Which of the crystals of space group P-3m1 comes closest to a target bulk modulus

Here the task is to pick, out of 10 crystals of space group P-3m1, one whose bulk modulus is 158 GPa, within 5 GPa. Each candidate is run separately with MACE-MPA-0+D3(BJ) in MACE. From earlier calculations, the volume per atom of each candidate is already known:

| candidate | volume per atom (Å³) |
|---|---|
| CaMg2Bi2 | 29.24 |
| K3TaSb2O9 | 12.80 |
| Mg3ZnGe2O8 | 11.14 |
| MoSeS | 19.02 |
| LuYAl2O6 | 11.51 |
| CaMg2Sb2 | 27.54 |
| WSeS | 18.95 |
| TiSn3Se8 | 24.78 |
| Zr3Hf4TiS16 | 21.52 |
| ZrPtS4 | 19.92 |

Earlier results for crystals of space group P-3m1 show that those with a larger volume per atom mostly have a lower bulk modulus, which helps guide the choice.

A first run on CaMg2Sb2 yields 44 GPa. With the last result too low, K3TaSb2O9 follows (volume per atom 12.80 Å³, which is smaller), and it gives 158 GPa. Close enough: this is the crystal that was wanted.